The question is which of 11 crystals that contain titanium has a formation energy within 0.09 eV/atom of -3.10 eV/atom. r2SCAN+rVV10 calculations in the unnamed plane-wave code are done for one candidate at a time. From earlier calculations, the mean nearest-neighbour distance of each candidate is known. The values are given in the following table.

\begin{tabular}{lr}
\hline
candidate & mean nearest-neighbour distance (Å) \\
\hline
CaTi2SnO6 (P4mm) & 1.9576 \\
Ti2MnSe2S4 (P3m1) & 2.4213 \\
TiTaAl2 (P2/m) & 2.8197 \\
HfTi2GeSe8 (Pmm2) & 2.5072 \\
Zr3TiNi4Ge4 (P-43m) & 2.4845 \\
TiCoF6 (P4/mmm) & 1.8738 \\
Zr2TiTe6 (C2/m) & 2.8369 \\
BaTi2PbO6 (Imm2) & 2.0232 \\
Sr2Ti2Sb2OF2 (I4/mmm) & 2.4158 \\
Ba2TiPbO6 (P4mm) & 2.1402 \\
Ti2AlN (P6\_3/mmc) & 2.2594 \\
\hline
\end{tabular}

For crystals that contain titanium, earlier results indicate that the formation energy is mostly higher when the mean nearest-neighbour distance is larger. This rule guided the next choice.

The search begins with Zr2TiTe6, which gives -0.97 eV/atom. Because the result is too high, Ti2AlN is calculated next, as its mean nearest-neighbour distance of 2.2594 Å is smaller. It gives -1.34 eV/atom. Too high a value calls for a smaller mean nearest-neighbour distance. The next candidate, TiCoF6 with 1.8738 Å, gives -3.09 eV/atom. With this result the search is complete: this crystal is the one required.